Searching crystals that contain thulium for a wanted volume per atom

Our candidates are 9 crystals that contain thulium. The goal is a volume per atom of 21.6 Å³, within 0.4 Å³. Each calculation uses PBE in VASP 6.6.1 and covers one crystal.

Here is the mean atomic mass of each candidate. These values are already known.

```
candidate	mean atomic mass (u)
TmFe6Si2Ge4 (Cmcm)	65
TmGa6Fe6 (Immm)	71
TmNi10Si2 (P4/nmm)	62
TmFe2Co2C (Cmm2)	68
Tm9Co5Si8 (Immm)	93
TmIn7Co2 (I4/mmm)	109
Tm8In3Co (P6_3mc)	146
TmCo4B4 (P4_2/nmc)	50
TmCo9Si4 (I4/mcm)	58
```

Earlier results give us a rule of thumb for crystals that contain thulium. When the mean atomic mass is higher, the volume per atom is mostly larger too. This guides which candidate we try. First up is TmGa6Fe6, with a volume per atom of 14.1 Å³. That is too low. So next we pick a crystal with a higher mean atomic mass: TmIn7Co2, at 109 u. It gives 21.8 Å³. This is the crystal we were looking for.